Calculations with PET-OMat-S, performed in UPET 0.3.1 for one candidate at a time, are used to find which of 15 crystals of three elements has a longitudinal speed of sound of 5.221 km/s to within 0.100 km/s.

Earlier calculations provide the volume per atom for every candidate, as given in the following table.

\begin{tabular}{lrr}
\hline
candidate & structure & volume per atom (Å³) \\
\hline
MnCo2Sb & Heusler & 13.544 \\
AlW3C2 & P6\_3/mmc & 12.512 \\
HfVN2 & Imm2 & 10.340 \\
NbSiP & P4/nmm & 15.338 \\
W5MoN6 & P-6m2 & 10.335 \\
Ru3Te5Se & Cm & 23.378 \\
Al4Cu5Ir & C2/m & 14.044 \\
Al4Te3S & Pm-3m & 23.646 \\
Ni2AuSn & P4/mmm & 14.843 \\
CrSe2O6 & P2\_1/c & 15.267 \\
CoReP & Pnma & 11.917 \\
AlCu4Ag3 & Pmm2 & 14.438 \\
Ta4AsP3 & C2 & 16.326 \\
WSiC2 & P3m1 & 11.745 \\
Y2CoAg & P4/mmm & 21.450 \\
\hline
\end{tabular}

Among crystals of three elements, a larger volume per atom has in earlier results mostly gone with a lower longitudinal speed of sound, and the selection is guided accordingly. Starting with Ni2AuSn, one obtains a longitudinal speed of sound of 4.077 km/s. Since the result is too low, the search moves to a smaller volume per atom. The candidate HfVN2, whose volume per atom is 10.340 Å³, gives 6.987 km/s. A straight line through the last two results puts the target at a volume per atom of about 13.073 Å³. Of the remaining candidates, MnCo2Sb comes closest, at 13.544 Å³, and gives 5.179 km/s. The search among the crystals is therefore complete, with this crystal meeting the target of 5.221 km/s.